The search looks for the pressure that brings the minimum direct gap of CdZnS2 (P-4m2) to 1.43 eV within 0.01 eV, using PBEsol calculations in VASP. Calculations can be run at 0, 1.5, 3 and 4.5 GPa and at no other settings.

At 0 GPa, the first calculation gives 1.38 eV. Result of the first run, at the edge of the range: too low. The search therefore moves to the only side left and runs 1.5 GPa, obtaining 1.43 eV. With this result inside the tolerance, the search for 1.43 eV is complete.